This search looks for the share of S replaced by Se giving Sb2S3 (single layer) a formation energy of -0.15 eV/atom, with a tolerance of 0.01 eV/atom. Each run is a PBE+D3 calculation in CP2K. We can run at 0, 16.7, 50, 83.3 and 100 % and at no other settings.

At 0 % the calculation returns -0.22 eV/atom. Value too low on the first run, at the limit of the range. With only one side left to try, 16.7 % is the obvious next step. It returns -0.21 eV/atom. That step helped but fell short, and the next run goes on to 50 %. Result: -0.18 eV/atom.

Drawing a straight line through the last two points puts the target near 83 %. We run the nearest available setting, 83.3 %, and get -0.17 eV/atom. Going the right way, though not yet far enough. At 100 % the result is -0.15 eV/atom. That is within the tolerance of the target, so the search stops here after five runs.